Our question: which of 10 films with (110) faces that contain tantalum has a density of states near the Fermi level of 1.62 states/eV per atom, within 0.02 states/eV per atom? We calculate the density of states near the Fermi level for one candidate at a time, with PBE in the unnamed plane-wave code. From earlier calculations, we have the following values of mean nearest-neighbour distance.

| candidate | crystal structure | film | mean nearest-neighbour distance (Å) |
|---|---|---|---|
| TaNbRu2(110) | P4/mmm | 6.5 Å | 2.666 |
| Ta3Mo3N4(110) | P4mm | 6.5 Å | 2.093 |
| Sc2Ta2GaAs(110) | F222 | 11.4 Å | 2.729 |
| TiTaSi4(110) | C2/m | 3.4 Å | 2.446 |
| Ta2Nb4C3(110) | C2/m | 9.2 Å | 2.135 |
| TiTa3(110) | Fm-3m | 9.3 Å | 2.746 |
| ScTaFeCo(110) | P4mm | 6.5 Å | 2.554 |
| TaVC2(110) | P4/mmm | 4.3 Å | 2.070 |
| TiTaAl8(110) | P2/m | 7.6 Å | 2.688 |
| TiTaO4(110) | I4_1md | 4.8 Å | 1.895 |

Among films with (110) faces that contain tantalum, a larger mean nearest-neighbour distance mostly goes with a higher density of states near the Fermi level. This guides our choice.

1. Candidate one is Sc2Ta2GaAs(110), with a result of 0.61 states/eV per atom.
2. Since the value is too low, a crystal with a larger mean nearest-neighbour distance is chosen next. This is TiTa3(110), with 2.746 Å, and it gives 1.63 states/eV per atom.

We have found the crystal we were looking for. The search is over.